### Which of the crystals of two elements has the degree of spin polarisation near the Fermi level we want

We're looking through 14 crystals of two elements for a degree of spin polarisation near the Fermi level of 36.70 %, with a tolerance of 2.00 %. The degree of spin polarisation near the Fermi level of each candidate is calculated with PBEsol in SIESTA as we go. One thing to keep in mind is that the structures were relaxed beforehand with a different method, r2SCAN. For every candidate, we already know the mean atomic mass, listed here:

```
candidate	structure	mean atomic mass (u)
InFe	P6/mmm	85
Fe9Ni	P-6m2	56
FeNi3	Cu3Au type	58
Mn3Ge	Cu3Au type	59
CoCu7	P-6m2	63
VO2	P4_2/mnm	28
FeSn	P6/mmm	87
Fe3Pt	Cu3Au type	91
Fe3Ge	P6_3/mmc	60
FeSb	P6/mmm	89
GaFe3	Cu3Au type	59
VCu3	P6_3/mmc	60
V2O3	R-3c	30
VAg3	Cu3Au type	94
```

We can lean on earlier results here. For crystals of two elements, a higher mean atomic mass mostly comes with a lower degree of spin polarisation near the Fermi level.

We start with FeNi3, whose degree of spin polarisation near the Fermi level comes out as 57.31 %. The value is too high. A crystal with a higher mean atomic mass is taken next, InFe (85 u), and gives 46.31 %. The result exceeds the target, and the search turns to a higher mean atomic mass. The choice is VAg3, at 94 u, which yields 38.04 %. So the search is over, since this crystal is the one being looked for.